Searching among crystals that contain zirconium for a crystal with a chosen band gap

Which of 8 crystals that contain zirconium has a band gap of 3.34 eV, to within 0.20 eV? The band gap is calculated for one candidate after another with PBE in the unnamed code. As input, the calculations used structures previously relaxed with PBEsol.

Known values of mean atomic mass for the candidates are collected below.

```json
[
  {"candidate": "ZrO2 (I4/m)", "mean atomic mass (u)": 41},
  {"candidate": "ZrHf2TiO8 (I-4)", "mean atomic mass (u)": 52},
  {"candidate": "YbZrWO6 (P4mm)", "mean atomic mass (u)": 60},
  {"candidate": "KLaZr2Se6 (P4/mmm)", "mean atomic mass (u)": 83},
  {"candidate": "Zr4NbN5 (R-3m)", "mean atomic mass (u)": 53},
  {"candidate": "ZrSi (Pnma)", "mean atomic mass (u)": 60},
  {"candidate": "ZrO2 (I4_1/amd)", "mean atomic mass (u)": 41},
  {"candidate": "ZrHfO4 (I4_1/a)", "mean atomic mass (u)": 56}
]
```

For crystals that contain zirconium, earlier results indicate that band gap mostly falls where mean atomic mass is higher. The search uses this to pick candidates.

A first calculation on ZrO2 (I4_1/amd) yields 3.97 eV. Since the result is too high, ZrHf2TiO8 is chosen next for its higher mean atomic mass of 52 u, and it gives 3.44 eV. That matches 3.34 eV closely enough, so the search stops after two runs.